Goal: a density of 5.735 g/cm³ (within 0.007 g/cm³) for ZrO2 (P2_1/c), reached by changing the biaxial strain in the (010) plane. Calculations were done with PBE in SIESTA. Only the settings -1.5, -1, -0.5 and 0 % were available for the runs.

A first run was made at 0 % and gave 5.649 g/cm³. Because stretching a crystal usually lowers its density and the last result was too low, the next setting followed directly: −0.5 %. Its run gave 5.682 g/cm³. From a linear estimate through the last two runs, the target lay at about −1.30 %. We ran the nearest available setting, −1.5 %, and got 5.752 g/cm³. With the target between the runs at −1.5 % and −0.5 %, we chose −1 % from the range between them. The result was 5.716 g/cm³. Neither −1.5 % nor −1 % gave a result within the tolerance, although 5.735 g/cm³ lay between their results and no setting exists between them. The nearer one was −1.5 %, at 5.752 g/cm³. Interpolating linearly gave roughly −1.26 % for the target.

All runs described above are listed below in the order in which they were made.

| strain (%) | density (g/cm³) |
|---|---|
| 0 | 5.649 |
| −0.5 | 5.682 |
| −1.5 | 5.752 |
| −1 | 5.716 |